This entry identifies which of 13 crystals that contain tin has a Debye temperature of 314.8 K, within 20.0 K. It calculates the Debye temperature for one candidate at a time with PBEsol in the unnamed code.

Each candidate already has a calculated mean nearest-neighbour distance from earlier work, listed here:

| candidate | mean nearest-neighbour distance (Å) |
|---|---|
| Si3Ge4Sn (P-43m) | 2.442 |
| Sn2TeSe (R-3m) | 3.025 |
| NiAu2Sn (P4/mmm) | 2.809 |
| PdSnS (Pca2_1) | 2.473 |
| Mg2GeSnAs4 (I-4) | 2.504 |
| CsSnCl3 (Pnma) | 2.825 |
| SiGeSnN4 (P2_1/m) | 1.806 |
| CuSn4 (Ccce) | 2.754 |
| Si7Ge4Sn (Cm) | 2.386 |
| FeRu5Sn6 (C2/m) | 2.651 |
| Si4SnC5 (I-4) | 1.912 |
| SrCaSn2O6 (P4/mmm) | 2.182 |
| SnPb6Se7 (R-3m) | 3.034 |

In earlier results for crystals that contain tin, the Debye temperature is mostly lower when the mean nearest-neighbour distance is larger. The candidates are chosen with this in mind. The search starts with CuSn4, whose Debye temperature comes out at 178.2 K. Too low. A candidate with a smaller mean nearest-neighbour distance follows, namely PdSnS at 2.473 Å, and yields 320.5 K. The search ends here, after two runs, with this crystal as the answer.